**Target work function in films that contain silicon: a candidate search**

For 14 films that contain silicon, the aim is to find one with a work function of 4.845 eV (tolerance 0.030 eV). The work function was obtained one candidate at a time, using PBE in Quantum ESPRESSO.

Earlier calculations provide mean nearest-neighbour distance for all candidates, as summarised below.

```
candidate        crystal structure                     film  mean nearest-neighbour distance (Å)
WMoSi4(100)                   C2/m                    7.9 Å                               2.5472
TiTaSiGe(010)                   Cm                    3.6 Å                               2.5702
NiSi(001)                        –   8 Å, Si at the surface                               2.2833
PdSi(001)                    P2_13                    4.9 Å                               2.4860
Co2CuSi3(111)                    –  12 Å, Cu at the surface                               2.2892
Pt4Si2GePb(010)                  –  12 Å, Pb at the surface                               2.4474
Mg2SiSnN4(100)                 I-4                   11.8 Å                               1.8783
CaSi2(11-20)             CdI2 type                    5.8 Å                               2.6662
MoSi2(001)                  I4/mmm                    7.9 Å                               2.5374
CoNiSi4(11-20)                R-3m                    3.8 Å                               2.3009
WSi2(110)                   I4/mmm                    6.9 Å                               2.5400
VSi(010)                      Amm2                    7.5 Å                               2.4712
HfSi(010)                     Pnma                    5.7 Å                               2.5418
TiTaSi3Ge(100)                  C2                    6.4 Å                               2.5639
```

Among films that contain silicon, work function mostly falls as mean nearest-neighbour distance rises according to earlier results. This trend was used to pick the next candidate. The search begins with HfSi(010). Its work function comes out as 3.810 eV. To bring the result up, Mg2SiSnN4(100) was tried, having a smaller mean nearest-neighbour distance of 1.8783 Å. It gives 5.325 eV. To bring the result down, NiSi(001) was tried, having a larger mean nearest-neighbour distance of 2.2833 Å. It gives 4.507 eV. The search is concluded without a match. Based on the results so far and the selection rule used, the sought crystal should have a mean nearest-neighbour distance between 1.8783 Å and 2.2833 Å, but none of the untried candidates falls in that range. The closest result, 4.507 eV, was obtained for NiSi(001).